# Which of the crystals of four elements has the wanted mean nearest-neighbour distance?

The question is which of 14 crystals of four elements has a mean nearest-neighbour distance of 1.9451 Å, within 0.0400 Å. It is answered by calculating the mean nearest-neighbour distance of the candidates one by one, with r2SCAN in the unnamed plane-wave code. Each candidate has a known mean atomic mass, and these values are listed in the following table.

```
candidate          mean atomic mass (u)
TaWCN (Pm)                         97.7
CoNiSi2Ge2 (R-3m)                  53.2
Si14Ge4SnC (P1)                    40.7
NaLi2Bi3S6 (C2/m)                  71.3
MgZrInNi2 (Cmmm)                   69.5
AlGaCu2O4 (P2/m)                   36.0
MgCd2NiO4 (P3m1)                   46.5
GaCu2Ag4Sn (Amm2)                  93.4
NaLi3H8N4 (C2)                      6.7
Zn2Sn2As3P (C2)                    78.0
Co3Pd2PtO6 (C2/m)                  56.7
Ta2MoCN2 (Amm2)                    83.0
TaAgPtRu (F-43m)                  146.2
MgSi2SnO7 (C2)                     28.3
```

Earlier results for crystals of four elements show that those with a higher mean atomic mass mostly have a larger mean nearest-neighbour distance. This is used to guide the choice of the next candidate. First, NaLi3H8N4 is calculated, and a value of 1.3030 Å is found. A higher mean atomic mass should bring the value up, so Co3Pd2PtO6 is chosen, with 56.7 u. Its result is 1.9189 Å. The target, 1.9451 Å, is met within the tolerance, so the search ends with this crystal after two runs.